**B5P4N (Cm): reaching a target mean nearest-neighbour distance by varying the strain along [010] under uniaxial stress**

We want to find the strain along [010] under uniaxial stress at which the mean nearest-neighbour distance of B5P4N (Cm) reaches 1.824 Å, within 0.001 Å. To answer this, we run GFN1-xTB calculations in tblite. For this question, results are available only for -3, -2, -1 and 0 %.

We begin at 0 %, which gives 1.831 Å. We know that stretching a crystal usually moves its atoms apart. With the current value too high, this points to −2 % as the next setting, and the run there gives 1.824 Å. The result is within the tolerance of the target value, so no further runs are needed. In total the search took two runs.